This memo tracks a search: for Sb2Te3 (single layer), what share of Te replaced by S brings the film height to 5.38 Å within 0.20 Å? Each run uses PET-OMAD-S in UPET. For this study, runs are limited to 0, 16.7, 41.7, 75 and 100 %, with nothing in between.

Our first run is at 0 %. It comes out at 6.50 Å. Too high at the very first setting, which was already at the edge of the range. So the search can only continue on one side, and 41.7 % is the next stop. It returns 5.74 Å. From the last two runs, a linear estimate lands at about 61 %. The closest setting we can use is 75 %. Result: 4.93 Å. No setting hits the target. The target of 5.38 Å falls between the results for 41.7 % and 75 %, but neither lands within the tolerance. The closest is 41.7 %, at 5.74 Å. A straight line between the two puts the target at roughly 57 %.